This section asks which biaxial strain in the (0001) plane gives LaSb5O12 (R-3m) a minimum direct gap of 3.23 eV, within 0.01 eV. Each run is a PBEsol calculation in VASP. Runs can be carried out at 0, +0.5, +1 and +1.5 % but not in between or beyond these settings.

The search begins at 0 %, with a result of 3.31 eV. Next came +0.5 %, which gave 3.28 eV. It was chosen because the first run, made at the outermost setting, had produced a value that was too high, leaving only the settings on one side. From a linear estimate based on the last two runs, the target lies at about +1.33 %. Running at +1.5 %, the nearest available setting, yields 3.18 eV. A linear estimate from the last two results puts the target near +1.00 %. We therefore run at +1 %, the closest available setting, and obtain 3.23 eV. The result falls within the tolerance, which completes the search in four runs.